# Searching crystals that contain hafnium for the desired volume per atom

The aim here is to find which of 9 crystals that contain hafnium has a volume per atom of 10.872 Å³ within 0.300 Å³, calculating the volume per atom with PET-OMAD-S in UPET for one candidate at a time.

Each candidate's mean atomic mass, available before the search, appears in the table below.

| candidate | structure | mean atomic mass (u) |
|---|---|---|
| Zr2HfN3 | I4/mmm | 67.16 |
| HfNb3 | P-6m2 | 114.30 |
| HfMoN | Pmn2_1 | 96.15 |
| HfSe2 | P4_2/nmc | 112.14 |
| Hf2N | rutile | 123.66 |
| ZrHfPb2O6 | P4/mmm | 78.01 |
| Hf3TaC4 | Pm-3m | 95.56 |
| HfSiO4 | I4_1/amd | 45.10 |
| Hf5GeN8 | F-43m | 76.94 |

The choice of candidates was guided by a trend seen earlier for crystals that contain hafnium: where the mean atomic mass is higher, the volume per atom is mostly larger as well.

The first candidate is Hf3TaC4, whose volume per atom comes out as 11.848 Å³. Since the result lies above the target, the next candidate has a lower mean atomic mass. It is ZrHfPb2O6, at 78.01 u, and it gives 14.031 Å³. The result for ZrHfPb2O6 moved away from the target, against the rule of thumb, so the mean atomic mass is evidently not all that counts. The search goes on. To bring the value down, the search moves to a lower mean atomic mass and takes HfSiO4 (45.10 u), which gives 10.715 Å³. That matches 10.872 Å³ within the tolerance, so this crystal is the one being looked for.